Ionisation energy across sheets that contain antimony: a targeted search

Target: an ionisation energy of 4.677 eV ± 0.100 eV. Candidates: 15 sheets that contain antimony. Method: LDA, CP2K 2026.2, one candidate per run. Values of band gap from earlier calculations are given for all candidates in the table below.

| candidate | form | band gap (eV) |
|---|---|---|
| Bi5SbTe9 | 2 layers | 0.479 |
| BiSbI6 | single layer | 2.240 |
| Sn2BiSb3Te8 | 2 layers | 0.350 |
| Ge2Sb2S5 | single layer | 0.497 |
| Bi3SbTe4Se2 | single layer | 0.750 |
| BiSb3Te4Se2 | single layer | 0.667 |
| B2SbN | single layer | 0.239 |
| InSbTe2Se | single layer | 0.483 |
| SbBrO | single layer | 1.638 |
| Ge3Sb2O9 | 2 layers | 3.462 |
| Bi2Sb2Se3S3 | single layer | 0.523 |
| Sb4Se5S | single layer | 0.824 |
| Bi2Sb4Te3Se6 | single layer | 0.711 |
| MnBiSbTe4 | single layer | 0.458 |
| BiSbBr2O2 | single layer | 1.715 |

Earlier results for sheets that contain antimony show that those with a larger band gap mostly have a higher ionisation energy. This guides the choice of candidates. The search starts with Bi3SbTe4Se2, which gives 5.521 eV. This is too high, so a crystal with a smaller band gap is taken next: B2SbN, with 0.239 eV. It gives 4.661 eV. That identifies the crystal in question, and the search stops here.